**Biaxial strain in the (010) plane required for a target volume per atom in La4FeCuO8 (Cmmm)**

Target: a volume per atom of 14.649 Å³ for La4FeCuO8 (Cmmm), within 0.030 Å³. Variable: biaxial strain in the (010) plane. Method: PET-OMat-S in UPET. The available settings are limited to -1.6, -0.8, 0, +0.8 and +1.6 %.

Starting at 0 %, the calculation gives 14.778 Å³.

The value is too high. Since stretching a crystal usually gives it more volume, the next setting is -0.8 %, which gives 14.629 Å³. The result lies within tolerance. Total: two runs.